Among 8 films with (11-20) faces, I want one whose ionisation energy is 4.00 eV, within 0.03 eV. I run HSE06@PBE in GPAW 26.7.0, one candidate after another. All structures had been relaxed with PBEsol first. From previous calculations, the candidates have the following band gaps:

```
candidate         crystal structure                    film  band gap (eV)
BaTlSiH(11-20)                 P3m1                   9.0 Å            0.8
NaYSO(11-20)                   P3m1                   4.2 Å            3.8
ZnCdTe2(11-20)                    –  9 Å, Te at the surface            2.4
Al2GaAs3(11-20)                P3m1                   6.0 Å            0.9
Al2GaInN4(11-20)               P3m1                   8.1 Å            2.4
Al2GaInP4(11-20)               P3m1                   3.9 Å            2.8
SiC(11-20)                 wurtzite         7.7 Å, H-capped            4.0
AlInO3(11-20)                   R3c                   5.2 Å            3.1
```

Earlier results for films with (11-20) faces show that those with a larger band gap mostly have a higher ionisation energy. I use this to choose candidates.

Al2GaInP4(11-20) comes first. It gives 6.31 eV. Too high. Moving to a smaller band gap, the next choice is BaTlSiH(11-20) (0.8 eV), which yields 4.00 eV. So this is the one, and I stop here.